For AlGe2SbTe5 (P3m1), we look for the pressure at which the mean nearest-neighbour distance comes to 2.8674 Å within 0.0040 Å. All runs use rVV10 and are done in Quantum ESPRESSO 7.5. Runs can be done at 0, 1.5, 3 and 6 GPa, but not at any setting in between or beyond.

The search begins at 0 GPa, with a result of 2.9484 Å. The value we have is too high, and we know that pressure usually brings the atoms closer together. That points us to 3 GPa. This run gives 2.9034 Å.

From a straight line through the two latest results, the target should be reached at about 5.4 GPa. Running at 6 GPa, the nearest option, gives 2.8684 Å. That falls close enough to 2.8674 Å, and the search is done.